**Finding the strain along [111] under uniaxial stress that gives AlSb (zinc blende) the wanted volume per atom**

We searched for the strain along [111] under uniaxial stress that brings the volume per atom of AlSb (zinc blende) to 29.174 Å³ within 0.020 Å³, calculating each setting with PBEsol in VASP. Calculations are available only at -1, -0.5, 0, +0.5 and +1 %, so the answer is limited to these settings.

The search began at 0 %, where the value is 29.337 Å³. It is known that stretching a crystal usually gives it more volume. As the value so far is too high, the search turned to -0.5 %, where the result was 29.256 Å³.

The last two runs, joined by a straight line, suggest roughly -1.01 %, and the nearest setting we could use, -1 %, yields 29.175 Å³. The target, 29.174 Å³, is thus reached within the tolerance after three runs, and the search ends.

A complete list of these runs, in the order in which they were made, is given in the table that follows.

| strain (%) | volume per atom (Å³) |
|---|---|
| 0 | 29.337 |
| -0.5 | 29.256 |
| -1 | 29.175 |